Our question: which of 9 crystals of space group P-3m1 has a minimum direct gap of 0.497 eV, within 0.100 eV? We calculate the minimum direct gap for one candidate at a time, with TPSS in VASP. All structures had already been relaxed with r2SCAN. The calculations here used those structures. The table below lists the mean atomic mass of each candidate. These values are already known.

| candidate | mean atomic mass (u) |
|---|---|
| Ba3Ta2ZnO9 | 66 |
| Hf2SnO6 | 64 |
| Hf2GeO6 | 58 |
| K2PtC2 | 59 |
| SnPb2Te2Se | 145 |
| ZrHf2O6 | 60 |
| BaCd2P2 | 85 |
| K2BaMgP2O8 | 31 |
| Hf2TiO6 | 56 |

For crystals of space group P-3m1, past results show a trend. When the mean atomic mass is higher, the minimum direct gap is mostly smaller. We let this guide the search.

1. First up: Hf2SnO6. We get a minimum direct gap of 3.285 eV.
2. Too high, so the next pick has a higher mean atomic mass. That is BaCd2P2, at 85 u, and it comes out at 0.834 eV.
3. Since the value exceeds the target, the next candidate should have a higher mean atomic mass. This is SnPb2Te2Se, at 145 u, which yields 0.446 eV.

This crystal is the one we were looking for.